## Search for a target volume per atom among crystals of two elements

The aim is to find which of 13 crystals of two elements has a volume per atom of 17.4 Å³, within 0.7 Å³. The volume per atom is calculated for one candidate at a time with HSE06+D3(BJ) in VASP.

The mean atomic mass of each candidate is already known and is listed below.

| candidate | structure | mean atomic mass (u) |
|---|---|---|
| CdSe | rock salt | 95.69 |
| InSe | R3m | 96.90 |
| SnS2 | P6_3mc | 60.94 |
| CdSe | NiAs type | 95.69 |
| CrO2 | R3m | 28.00 |
| TiO2 | R3m | 26.62 |
| HgS | P3_221 | 116.33 |
| SiO2 | CdI2 type | 20.03 |
| CS2 | rutile | 25.38 |
| WO2 | R3m | 71.95 |
| InS | R3m | 73.44 |
| H4C5 | P2_1/c | 7.12 |
| ZnS | P6_222 | 48.72 |

Earlier results for crystals of two elements show that a higher mean atomic mass mostly goes with a larger volume per atom. This tendency guided the choice of candidates.

The first candidate is SnS2, with a calculated volume per atom of 21.7 Å³.

To lower the result, a candidate with a lower mean atomic mass is selected: ZnS (48.72 u), giving 17.3 Å³.

Its value lies within the tolerance, and it is thus the crystal sought.